Question: at which biaxial strain in the (001) plane does the volume per atom of SrTiO3 (cubic perovskite) reach 12.33 Å³, within 0.01 Å³? Calculations with PBE in VASP 6.6.1 are used to answer it. Only the following settings can be checked: 0, +0.5, +1 and +1.5 %.

A first calculation at 0 % returns 12.24 Å³. Current result: too low. It is known that stretching a crystal usually gives it more volume. That points to +0.5 %, which gives 12.33 Å³. Result within tolerance: +0.5 %, giving 12.33 Å³. Runs made: two runs.